# Reaching a target volume per atom for VCoSi (Pnma) by varying the biaxial strain in the (100) plane

At which biaxial strain in the (100) plane does the volume per atom of VCoSi (Pnma) reach 11.62 Å³, within 0.02 Å³? We answer this with PBE calculations in VASP. The calculations are limited to a fixed set of settings, namely -3, -2, -1 and 0 %.

A first calculation at 0 % yields 12.04 Å³. So far the value is too high. Since stretching a crystal usually gives it more volume, the next run moves to the side that this points to, with -2 %, and gives 11.76 Å³.

A linear estimate through the two most recent results points to about -3.0 %. At -3 %, the nearest setting available, we get 11.63 Å³. Since this lies within the tolerance, no further runs are needed.

For reference, every run described above is collected in the following table, in the order it was carried out.

```
strain (%)  volume per atom (Å³)
0                          12.04
-2                         11.76
-3                         11.63
```